**Selecting from crystals of three elements by longitudinal speed of sound**

We are given 8 crystals of three elements. We look for one whose longitudinal speed of sound equals 6.968 km/s to within 0.100 km/s. Each candidate is calculated separately with MACE-MPA-0+D3(BJ) in MACE. For each candidate, the mean nearest-neighbour distance is known from earlier work. We list them here.

| candidate | mean nearest-neighbour distance (Å) |
|---|---|
| CaMg2As2 (P-3m1) | 2.71 |
| Mg6SiGe2 (Immm) | 2.71 |
| Al4GaAs5 (I-4) | 2.45 |
| TiSiO4 (F-43m) | 1.65 |
| LaLuS3 (P2_1/m) | 2.72 |
| Sc3TaO7 (Cmmm) | 2.03 |
| MgSiO3 (C2/m) | 1.78 |
| Zr3HfO8 (Pm) | 2.11 |

Earlier results give us a guide for crystals of three elements. In them, the mean nearest-neighbour distance and the longitudinal speed of sound mostly move in opposite directions. So a larger mean nearest-neighbour distance points to a lower longitudinal speed of sound.

We start with TiSiO4. The calculation gives 8.686 km/s. That value is too high. A larger mean nearest-neighbour distance should help, so we try Zr3HfO8 (2.11 Å). The result is 6.362 km/s. We draw a straight line through the last two results. It reaches the target near a mean nearest-neighbour distance of 1.99 Å. The closest candidate left is Sc3TaO7 (2.03 Å), which gives 7.436 km/s. Step one is to fix the range. By the search rule and the results so far, the mean nearest-neighbour distance of the wanted crystal lies between 2.03 Å and 2.11 Å. Step two is to compare the untried candidates with this range. No candidate falls within it. The closest result stays with Sc3TaO7, at 7.436 km/s.